To find which of 12 crystals that contain lead has a bulk modulus within 6.0 GPa of 78.1 GPa, I calculated the candidates in turn with MACE-MPA-0, using MACE.

Here is the mean nearest-neighbour distance for each candidate, taken from earlier calculations:

| candidate | structure | mean nearest-neighbour distance (Å) |
|---|---|---|
| Si11Pb | P3m1 | 2.3913 |
| BaNb2PbO6 | P4/mmm | 2.2368 |
| Mg2CdPb | Pmm2 | 3.1392 |
| ZrSiPb2O6 | Amm2 | 1.9246 |
| GePb9 | R3m | 2.9397 |
| PbGeO3 | R32 | 2.0548 |
| SiGeSnPbO8 | Pmmm | 1.9306 |
| HfSnPb2O6 | P4/mmm | 2.2315 |
| CuPbTe2 | P4/mmm | 3.0703 |
| Si5Sn2Pb | Cmm2 | 2.4955 |
| Ba4PbO5 | I4/m | 2.7307 |
| LiPbIO | C2/m | 2.1957 |

From what we already know about crystals that contain lead, a lower bulk modulus usually comes with a larger mean nearest-neighbour distance. That guided the next pick.

1. For GePb9, my first calculation, I got 28.6 GPa.
2. That was too low. I tried Si5Sn2Pb next, with a mean nearest-neighbour distance of 2.4955 Å, which is smaller, and found 56.0 GPa.
3. A straight line through the last two results puts the target at a mean nearest-neighbour distance of about 2.1372 Å. Of the crystals left, LiPbIO comes nearest (2.1957 Å), and it gave 17.9 GPa.
4. This didn't follow the rule: LiPbIO took me further from the target. Evidently mean nearest-neighbour distance doesn't decide everything, so I continued. As the last result was too low, the search moved to a smaller mean nearest-neighbour distance and took ZrSiPb2O6 (1.9246 Å), giving 80.6 GPa.

So this one fits, and I did not need to look further.